The target was a band gap of 3.0 eV, within 0.2 eV, and the candidates were 13 crystals of three elements. I calculated them one at a time with PBEsol+D3 in SIESTA 5.4.2. For every candidate the mean atomic mass was already available, as listed below.

| candidate | mean atomic mass (u) |
|---|---|
| MgCdS2 (R3m) | 50.2 |
| Cd6Se5S (P31m) | 91.8 |
| Al3BAs4 (P-43m) | 48.9 |
| Na3BrCl2 (P-3m1) | 36.6 |
| Ga6PN5 (Cm) | 43.3 |
| GaInN2 (R3m) | 53.1 |
| Na2SiO3 (Cmc2_1) | 20.3 |
| AsPTe3 (P2/m) | 97.7 |
| Ge2CO6 (C222) | 28.1 |
| CdHg2Se3 (Cm) | 125.1 |
| BaSnF4 (P4/nmm) | 55.3 |
| SrSiO3 (cubic perovskite) | 32.7 |
| Ga3AsP2 (I-4m2) | 57.7 |

I relied on a trend seen in earlier results for crystals of three elements: a higher mean atomic mass mostly came with a smaller band gap. First I calculated CdHg2Se3. Its band gap was 0.0 eV. Since the value was too low, I went for Ga3AsP2, with a lower mean atomic mass of 57.7 u. It came out at 1.4 eV. That was too low, so I took a crystal with a lower mean atomic mass next: Ge2CO6, with a mean atomic mass of 28.1 u. It gave 3.0 eV. The result was within the tolerance, so the search among the crystals ended here after three runs.